## The mean nearest-neighbour distance of HfTi2NbN4 (P2/m) as a function of pressure

Calculations with PBEsol in VASP were used to determine the pressure for which HfTi2NbN4 (P2/m) reaches a mean nearest-neighbour distance of 2.109 Å, within 0.002 Å. The available runs are restricted to 0, 4, 8, 12 and 16 GPa, and intermediate settings were not computed.

We started at 0 GPa, which gives 2.144 Å. It is known that pressure usually brings the atoms closer together. As the value so far is too high, the search turned to 4 GPa, where the result was 2.134 Å. Since the value moved toward the target without reaching it, we went on to 8 GPa, which yields 2.125 Å. The last two runs, joined by a straight line, suggest roughly 15.1 GPa, and the nearest setting we could use, 16 GPa, yields 2.108 Å. With this the target of 2.109 Å is met within the tolerance, and the search is complete.

The table below lists all runs described above, in the order in which they were made.

```
pressure (GPa)	mean nearest-neighbour distance (Å)
0	2.144
4	2.134
8	2.125
16	2.108
```